Search among 14 crystals of three elements for one with a longitudinal speed of sound of 8.29 km/s, with a tolerance of 0.20 km/s. The longitudinal speed of sound of each candidate is calculated in turn, with PBEsol in the unnamed code.

Below, each candidate with its mean atomic mass, which is known beforehand.

```
candidate              mean atomic mass (u)
TiNb2Ru3 (P4/mmm)                     89.48
Ce3SnO8 (C2/m)                        55.59
RbInS2 (I4/mcm)                       66.10
ZrTiGe (R3m)                          70.57
BaHgO2 (R-3m)                         92.48
Mg3ZnO4 (Cmmm)                        25.29
LaPtBi (half-Heusler)                180.99
LiAsSe2 (C2/m)                        59.95
SnTeS (F-43m)                         92.79
In6SbAs5 (P3m1)                       98.77
SiGe6O8 (F-43m)                       39.46
Al4GaSb5 (R3m)                        78.65
VWN2 (Imm2)                           65.70
In5As3P2 (R3m)                        86.08
```

Guiding the choice: in earlier results for crystals of three elements, those with a higher mean atomic mass mostly had a lower longitudinal speed of sound. The search starts with VWN2, whose longitudinal speed of sound comes out at 7.81 km/s. Since this falls short, a candidate with a lower mean atomic mass is chosen: Ce3SnO8 (55.59 u), which returns 6.09 km/s. Ce3SnO8 moves the value away from the target, contrary to the rule of thumb. The mean atomic mass alone does not decide the outcome, so the search continues. With the value too low, Mg3ZnO4 comes next for its lower mean atomic mass of 25.29 u, and it gives 8.28 km/s. That matches the target within tolerance, and the search ends with this crystal.